We seek, among 10 crystals of space group P3m1, a crystal with a longitudinal speed of sound of 8.382 km/s to within 0.200 km/s. Each candidate is calculated in turn with MACE-MPA-0, using MACE 0.3.16. The table below lists the mean atomic mass, already known, for each of the candidates.

| candidate | mean atomic mass (u) |
|---|---|
| MgZn7S8 | 46.2 |
| GaIn2As2P | 80.0 |
| AlGaInAs3 | 72.7 |
| VMoSiC | 46.7 |
| SiGePbC | 80.0 |
| GaAl3As4 | 56.3 |
| HfTi2CN2 | 52.4 |
| InAuPdSn | 134.2 |
| Al2PN | 24.7 |
| Al3CoAg | 49.5 |

Earlier results for crystals of space group P3m1 show that those with a higher mean atomic mass mostly have a lower longitudinal speed of sound. This guides the choice among the candidates.

We begin with InAuPdSn, for which the calculation gives 3.190 km/s.

The value is below the target, and the next candidate is therefore VMoSiC, whose mean atomic mass of 46.7 u is lower. Its result is 6.501 km/s.

As the last result is too low, we move to Al2PN, whose mean atomic mass is lower at 24.7 u, and obtain 8.395 km/s.

The value lies within the tolerance, so this is the crystal the search was meant to find.